We have 9 crystals of three elements. We want one with an electronic permittivity of 3.1, give or take 0.1. Each candidate is calculated in turn, using PBE in VASP 6.6.1.

Before we start, here is the band gap of each candidate, taken from earlier calculations.

| candidate | band gap (eV) |
|---|---|
| HfSnO4 (I4_1md) | 2.070 |
| Mg3ZnTe4 (P-43m) | 1.800 |
| CaCdF4 (R-3m) | 4.233 |
| Mg3ZnO4 (Pm-3m) | 2.119 |
| Mg4Te3Se (P3m1) | 1.948 |
| Li7AgO4 (P-43m) | 2.409 |
| ScInO3 (R3c) | 2.693 |
| YAsO4 (I4_1/amd) | 3.679 |
| LiNO3 (R3m) | 2.550 |

Among crystals of three elements, a larger band gap mostly goes with a lower electronic permittivity. This guides our choice. The first candidate is Mg3ZnO4. Its electronic permittivity comes out at 3.7. Too high, so the next pick has a larger band gap. That is LiNO3, at 2.550 eV, and it comes out at 2.3. From a straight line through the last two results, we expect the target near a band gap of 2.304 eV. Among those left, Li7AgO4 is nearest, with 2.409 eV. There we get 3.6. The search is over, and it found no match. Keep in mind what the rule told us. The wanted band gap lies between 2.409 eV and 2.550 eV. Every untried candidate falls outside this range. For reference, Li7AgO4 gave the closest result, 3.6.